This search seeks the pressure for which the mean nearest-neighbour distance of Al5BP3N3 (Cm) equals 1.9360 Å within 0.0020 Å. All runs are PBEsol calculations in Quantum ESPRESSO. Only the settings 0, 3, 6 and 12 GPa are available for calculation.

The first run, at 0 GPa, gives 1.9472 Å.

The search has so far given a value that is too high. We used the fact that pressure usually brings the atoms closer together to choose the next setting. That setting is 6 GPa. The result is 1.9243 Å.

A straight line through the last two runs reaches the target at about 2.9 GPa. The nearest available setting is 3 GPa, which gives 1.9351 Å.

The deviation from 1.9360 Å is within the tolerance. In total, the search took three runs.